Selection of a crystal by density from crystals of space group P4mm that contain oxygen

Calculations with LDA in VASP were made for one candidate after another, to find among 10 crystals of space group P4mm that contain oxygen one with a density of 5.673 g/cm³ within 0.200 g/cm³.

The known values of mean atomic mass for the candidates were:

| candidate | mean atomic mass (u) |
|---|---|
| WTeO6 | 50.9 |
| WSeO6 | 44.9 |
| SrPbO2 | 81.7 |
| CaTiO3 | 27.2 |
| ZnSnO2 | 54.0 |
| YBiCl2O2 | 66.8 |
| NaNbO3 | 32.8 |
| BaSrTiSnO6 | 48.8 |
| TiSnPb2O6 | 67.7 |
| PbTiO3 | 60.6 |

Earlier results for crystals of space group P4mm that contain oxygen had shown that those with a higher mean atomic mass mostly had a higher density. This guided the choice of candidates. The first candidate was SrPbO2, with a density of 8.088 g/cm³. A result that high called for a lower mean atomic mass. The next candidate, ZnSnO2, with a mean atomic mass of 54.0 u, gave 5.588 g/cm³. The target was met by ZnSnO2, at 5.588 g/cm³, after two runs.